Among 8 crystals of space group Pm, we looked for one with a band gap of 1.3 eV, allowing 0.1 eV, and evaluated the candidates one by one with HSE06@PBE in GPAW 26.7.0. Before the calculations, the structures were relaxed with a different method, r2SCAN. The candidates and their known mean atomic mass are as follows.

| candidate | mean atomic mass (u) |
|---|---|
| MgZnCd2O4 | 47.31 |
| SiGe4SnN8 | 39.24 |
| Rb4ZnHgCl8 | 63.67 |
| Al6Sb2As3P | 55.10 |
| AlGa7As8 | 69.65 |
| AlGa4In3P8 | 56.13 |
| LiAuH2S2 | 45.01 |
| ZnCd4HgTe6 | 123.43 |

Earlier results for crystals of space group Pm show that those with a higher mean atomic mass mostly have a smaller band gap, which guides the choice among these candidates.

For AlGa4In3P8, the first candidate, the band gap is 1.8 eV.

Since the result is too high, we chose AlGa7As8, whose mean atomic mass is higher at 69.65 u, and obtained 1.3 eV.

The target, 1.3 eV, is thus matched within the tolerance, and the search ends with this crystal after two runs.